The aim is to identify, from 10 crystals that contain aluminium, a crystal whose transverse speed of sound equals 1.470 km/s with a tolerance of 0.100 km/s. Candidates are calculated one after another with SevenNet-0+D3(BJ) in SevenNet 0.13.0. Each candidate is listed below together with its mean atomic mass, which is known beforehand.

| candidate | mean atomic mass (u) |
|---|---|
| AlIn6Sb7 (R3) | 112.0 |
| Al2InP3 (Imm2) | 43.6 |
| AlIn3O6 (R3) | 46.7 |
| AlGa3In2Sb6 (P3m1) | 99.7 |
| Sc4AlN5 (C2/m) | 27.7 |
| ScAlGa2O6 (R3) | 30.7 |
| AlGaCu2O4 (C2/m) | 36.0 |
| Al3Ga4As7 (P1) | 63.2 |
| AlGaIn2O6 (P-6m2) | 42.2 |
| SrLi3AlTe4 (P-43m) | 71.8 |

Earlier results for crystals that contain aluminium indicate that those with a higher mean atomic mass mostly have a lower transverse speed of sound, and this trend guides the choice of candidates.

The first candidate, SrLi3AlTe4, gives a transverse speed of sound of 1.613 km/s.

With the value too high, a higher mean atomic mass is sought, and AlGa3In2Sb6 (99.7 u) is selected. It returns 1.613 km/s.

The result is above the target, so AlIn6Sb7, with a higher mean atomic mass of 112.0 u, is calculated next and gives 1.458 km/s.

The target is reproduced within the tolerance, and this crystal is accordingly selected.